# Adjusting the pressure to bring InAg3O2 (Cmme) to a target lattice parameter c

At what pressure does the lattice parameter c of InAg3O2 (Cmme) reach 7.742 Å, within 0.080 Å? To be settled by r2SCAN calculations in the unnamed code. Calculations are limited to the settings 0, 2, 4, 6 and 8 GPa.

Run 1, at 0 GPa, gives 8.958 Å. The result is too high, and pressure usually shortens the lattice parameters. Moved to 4 GPa accordingly, which gives 7.783 Å. That meets the target of 7.742 Å within tolerance. No further runs needed.